Matching a wanted minimum direct gap within crystals that contain gallium

This section looks for a minimum direct gap of 2.25 eV, within 0.06 eV, among 10 crystals that contain gallium. We compute the minimum direct gap of each candidate separately, with PBE+D3(BJ) in GPAW. These calculations start from structures relaxed beforehand with r2SCAN. The known mean atomic mass of the candidates is as follows.

```
candidate          mean atomic mass (u)
AgGaS2 (I-42d)                       60
Al5GaSb6 (Cm)                        78
GaAgTe2 (I-42d)                     108
AlGaAsP (Pmm2)                       51
Al2GaBAs4 (Cm)                       54
AlGa3AsP3 (Cm)                       50
AlGa2InSb4 (Pmm2)                    96
GaInO3 (P6_3/mmc)                    47
AlGaS3 (Cc)                          39
AlGa2In2As5 (Cm)                     77
```

Earlier work on crystals that contain gallium shows a trend. A higher mean atomic mass mostly comes with a smaller minimum direct gap. The next candidate is chosen with this in mind.

We start with GaAgTe2. The calculated minimum direct gap is 0.33 eV.

The result is too low. We turn to a lower mean atomic mass and choose AlGa3AsP3 (50 u). It yields 1.58 eV.

This lies below the target. We therefore try AlGaS3, whose mean atomic mass is lower, at 39 u. Its result is 2.28 eV.

This crystal meets the target of 2.25 eV. No more candidates need testing.